### Finding a target bulk modulus among crystals of four elements

We search 11 crystals of four elements for a bulk modulus of 202.65 GPa, within 7.00 GPa, calculating one candidate at a time with SevenNet-0 in SevenNet. Earlier calculations give the volume per atom of each candidate:

| candidate | volume per atom (Å³) |
|---|---|
| Zr2SiSnO8 (I-4m2) | 12.527 |
| TaNbAsP (Pm) | 17.009 |
| Cs2PNO6 (Pm) | 23.436 |
| Al2Ga4SbN5 (P3m1) | 13.836 |
| RbKSn2O3 (R-3m) | 23.386 |
| GaInSbAs (I2_12_12_1) | 29.782 |
| HfNbCo2Si2 (Pmc2_1) | 13.978 |
| Hf4TaNb3Re4 (P2/m) | 18.738 |
| ZrTa2NiSi4 (Pm) | 15.812 |
| SiGe2SnO8 (Immm) | 10.033 |
| Sc2AlRuO6 (R3) | 10.758 |

For crystals of four elements, earlier results link a larger volume per atom to a lower bulk modulus in most cases. We let this steer the search.

The first candidate is Sc2AlRuO6. It gives 187.31 GPa. That is too low, so we turn to a crystal with a smaller volume per atom: SiGe2SnO8, with 10.033 Å³. It gives 197.10 GPa. So this is the crystal we want. The search takes two runs in total.